Which of 8 crystals of two elements has an elastic constant C12 of 152 GPa, within 5 GPa? The elastic constant C12 is calculated with rev-vdW-DF2 in CP2K 2026.2, one candidate at a time. Known values of the mean nearest-neighbour distance, from previous calculations, for all candidates:

```
candidate         mean nearest-neighbour distance (Å)
GeSe (R3m)                                     2.6916
WO2 (P6_3/mmc)                                 2.0392
ZrC (rock salt)                                2.3447
Sb2Se3 (R-3m)                                  2.8863
GeS (R3m)                                      2.5695
RbH (rock salt)                                2.9880
SnS2 (CdI2 type)                               2.6262
InSe (P6_3/mmc)                                2.6883
```

Among crystals of two elements, a larger mean nearest-neighbour distance has mostly gone with a lower elastic constant C12 in earlier results. The search uses this as a guide.

1. The first candidate is SnS2. Its elastic constant C12 comes out as 32 GPa.
2. This is too low, so the next candidate has a smaller mean nearest-neighbour distance: WO2, with 2.0392 Å. It gives 178 GPa.
3. The result exceeds the target. Next comes ZrC, whose mean nearest-neighbour distance is larger at 2.3447 Å. Result: 107 GPa.

No match was found in this search. Based on the computed values and the rule used to pick candidates, the crystal sought should have its mean nearest-neighbour distance between 2.0392 Å and 2.3447 Å. The untried candidates all lie outside this range. WO2 came closest, with 178 GPa.